Screening crystals of space group Fm-3m for a prescribed effective electron mass

This search goes through 10 crystals of space group Fm-3m to find an effective electron mass of 0.43 mₑ within 0.02 mₑ. The calculations use GLLB-SC in GPAW, one candidate at a time. Before these calculations, the structures were relaxed with r2SCAN. We list the minimum direct gap of the candidates in the table below. The values are taken from earlier calculations.

```
candidate,minimum direct gap (eV)
Cs2TeCl6,4.354
Cs2InAgF6,5.110
Na3InF6,9.850
K2PtBr6,2.075
Li3Sb,3.367
Cs2LiYCl6,8.459
K2TeBr6,3.335
K3InF6,10.227
K3Bi,1.856
Li3InF6,9.674
```

For crystals of space group Fm-3m, earlier results link the minimum direct gap to the effective electron mass. Those with a larger minimum direct gap mostly have a larger effective electron mass. The search makes use of this trend.

1. The first calculation, for Cs2TeCl6, gives 0.80 mₑ.
2. The result is above the target. A smaller minimum direct gap is chosen next: K3Bi, with 1.856 eV, which gives 0.16 mₑ.
3. A linear estimate gives a minimum direct gap of about 2.910 eV. Among the remaining candidates, K2TeBr6 comes closest at 3.335 eV. It gives 0.44 mₑ.

This crystal is the one that was sought. Its value matches the target of 0.43 mₑ within the tolerance.